Selecting from crystals that contain ruthenium by net spin moment per atom

Which of 13 crystals that contain ruthenium has a net spin moment per atom of 0.485 μB, within 0.020 μB? The net spin moment per atom is calculated with PBE in FLEUR MaX-R8.1, one candidate at a time.

Earlier calculations give the density of states near the Fermi level for each candidate, as listed below.

| candidate | structure | DOS within 0.2 eV of the Fermi level (states/eV per atom) |
|---|---|---|
| CoRu7 | Im-3m | 1.886 |
| SrRuO3 | I4/mcm | 0.455 |
| Sr2NbRuO6 | I4/m | 0.335 |
| Ba2ZrRuO6 | Fm-3m | 0.268 |
| AgPtRu4 | P4/mmm | 1.710 |
| Co2NiRu | Pmm2 | 1.223 |
| RuSnPb2O6 | P4/mmm | 0.345 |
| VRuSi | P-62m | 1.111 |
| MnRuSn4 | I422 | 0.521 |
| Ba2RuSnO6 | P4/mmm | 0.305 |
| Sr2HfRuO6 | C2/m | 0.282 |
| HfRuPb2O6 | C2/m | 0.308 |
| GaNi2Ru | Heusler | 1.440 |

Among crystals that contain ruthenium, a higher density of states near the Fermi level mostly goes with a larger net spin moment per atom, according to earlier results. The search uses this as a guide. The first calculation, for RuSnPb2O6, gives 0.151 μB. The result is below the target. A crystal with a higher density of states near the Fermi level is next, Co2NiRu at 1.223 states/eV per atom, and it gives 0.948 μB. Joining the last two results by a straight line suggests a density of states near the Fermi level of about 0.713 states/eV per atom. MnRuSn4, at 0.521 states/eV per atom, is the nearest remaining candidate and gives 0.489 μB. This crystal meets the target, which ends the search after three runs.